Calculations with PBEsol in VASP determine which strain along [010] under uniaxial stress brings the effective hole mass of Ge2N2O (Cmc2_1) to 1.42 mₑ, within 0.01 mₑ. The available settings are restricted to -2, -1, 0 and +1 %.

The search starts at -1 %, which gives 1.54 mₑ. Since the value is too high and its dependence on the setting is not yet known, a second run is made at -2 %. It gives 1.64 mₑ. By a linear estimate through the last two points, the target lies at about +0.2 %. The next run uses 0 % and yields 1.46 mₑ. Still short of the target, so the setting is pushed further to +1 %. Result: 1.42 mₑ. The result matches 1.42 mₑ within the tolerance. The search ends here.